**Finding the pressure that gives GeO2 (rutile) the right electronic permittivity**

The question is which pressure gives GeO2 (rutile) an electronic permittivity of 4.20, within a tolerance of 0.01. Each step is a calculation with LDA, carried out in VASP. Because runs can only be performed at 0, 4, 8, 12 and 16 GPa, the question comes down to choosing among these settings.

Starting at 0 GPa, the calculation returns 4.27. The search began at the edge of the range, where the result turned out too high. That narrowed the options to settings on one side only, and the following run, with 8 GPa, gives 4.14. A linear estimate from the last two runs points to roughly 4.3 GPa, so the next run uses the nearest available setting, 4 GPa, and yields 4.20. This is within the tolerance of the target value, so no further runs are needed.